Which pressure gives CaO (rock salt) a maximum zone-centre phonon frequency without LO shift of 312.25 cm⁻¹, within 3.00 cm⁻¹? Runs with LDA in the unnamed plane-wave code are used to find it. Runs are available only at 0, 4, 8 and 12 GPa.

Run one is at 12 GPa and gives 348.40 cm⁻¹. The starting setting was the most extreme one available. Its value exceeded the target. Settings on the far side do not exist, so the search moved the other way. With 4 GPa, the value is 312.36 cm⁻¹. The search finished after two runs. The last result is within the tolerance.